# The share of Ge replaced by Sn at which SiGe3O8 (P2/m) reaches a target transverse speed of sound

We ask at which share of Ge replaced by Sn the transverse speed of sound of SiGe3O8 (P2/m) reaches 4.71 km/s within 0.06 km/s, and answer this with MACE-MPA-0 calculations in MACE 0.3.16. We compute this quantity only at 0, 33.3, 66.7 and 100 %.

We start at 100 % and obtain 3.98 km/s.

Because the first run sits at an extreme setting and its value falls short of the target, every remaining candidate lies on one side. The next run uses 66.7 % and yields 4.33 km/s.

A linear estimate from the last two runs puts the target near 31 %, so we run at 33.3 %, the closest available setting, and obtain 4.68 km/s.

The result meets the tolerance, and no further runs are needed.